The question is which of 8 crystals of two elements has a refractive index of 2.169, within 0.050. The refractive index is calculated for one candidate at a time with PBE+D3 in VASP 6.6.1.

From earlier calculations, the band gap of each candidate is already known:

```
candidate          band gap (eV)
NaCl (rock salt)             5.1
MgF2 (fluorite)              6.3
AlN (wurtzite)               4.2
GaP (zinc blende)            1.6
SrF2 (fluorite)              6.8
AlP (zinc blende)            1.6
BaS (rock salt)              2.2
MgTe (wurtzite)              2.5
```

In crystals of two elements, the band gap and refractive index have tended to move in opposite directions in earlier results: a larger band gap mostly means a lower refractive index. That guides the search. For the first calculation I took MgF2. The result is 1.448. Too low, so the next choice is NaCl, whose band gap is smaller at 5.1 eV. The result is 1.582. That falls short, so the next candidate is MgTe, with a smaller band gap of 2.5 eV. Its result is 2.343. That is too high, so the next candidate should have a larger band gap: AlN, with 4.2 eV. It gives 2.125. With this result the crystal counts as a match for 2.169, and no further candidates need to be checked.